# Tuning the in-plane stress of ScCu2 (I4/mmm) through the biaxial strain in the (001) plane

To find out at which biaxial strain in the (001) plane the in-plane stress of ScCu2 (I4/mmm) equals −2.230 GPa to within 0.200 GPa, a series of PBE calculations was run in VASP. Only the settings -1.6, -0.8, +0.8 and +1.6 % were available for the runs.

At −0.8 %, the first calculation gives −1.168 GPa. Physics gives a clear hint here: more stretching needs more tensile stress. With the value too high, the next setting to try was −1.6 %, and it produced −2.370 GPa.

This value is sufficiently close to the target, and so no further runs were needed. If one interpolates between the runs, the value of exactly −2.230 GPa would lie at about −1.507 %.